We search for the biaxial strain in the (001) plane that brings the maximum atomic spin moment of Fe3Ni5Pt2 (C2/m) to 2.90 μB within 0.01 μB, using PBE in VASP. We can run calculations only at 0, +1.5, +3 and +4.5 %.

A first calculation at 0 % returns 2.80 μB. The first run takes the outermost setting and undershoots the target. With settings available on one side only, +3 % comes next and produces 2.88 μB. The direction is right and the step too small. A run further on, at +4.5 %, yields 2.90 μB. The result lies within the tolerance, which ends the search after three runs.